## Finding the shear strain between [100] and [001] that gives WSi2 (I4/mmm) the minimum optical phonon frequency I want

To find the shear strain between [100] and [001] at which WSi2 (I4/mmm) has a minimum optical phonon frequency of 262.1 cm⁻¹ (within 0.7 cm⁻¹), I ran a series of PBEsol calculations with the unnamed code. Keep in mind that the available settings are limited to 0, +1.8, +3.6 and +5.4 %.

Starting at +1.8 %, the calculation yields 260.4 cm⁻¹. That is too low, and since a single run does not show which way to go, a second run was made at +5.4 %, giving 248.7 cm⁻¹. Reversing direction after a step the wrong way, the run at 0 % gives 262.2 cm⁻¹. This is close enough to the target of 262.1 cm⁻¹, and the search ends after three runs. For exactly 262.1 cm⁻¹, the interpolation between runs points to roughly +0.10 %.